Target: a minimum direct gap of 4.12 eV for NaLiSe (half-Heusler), with a tolerance of 0.01 eV. The setting to vary is the biaxial strain in the (001) plane, and the calculations use PBE0@PBE in GPAW. The crystal structures had been relaxed with PBE before these calculations. Only the settings -2.25, -1.5, -0.75 and 0 % are available, so the search is limited to these values.

The first run, at 0 %, gives 4.04 eV. The value from the first run, made at the extreme setting, is too low. With only one direction left, we take -1.5 % next. The result is 4.10 eV. Following a straight line through the two latest results, the target should lie near -2.00 %. The run at -2.25 %, the nearest setting, gives 4.12 eV. This is within the tolerance, so the search ends here.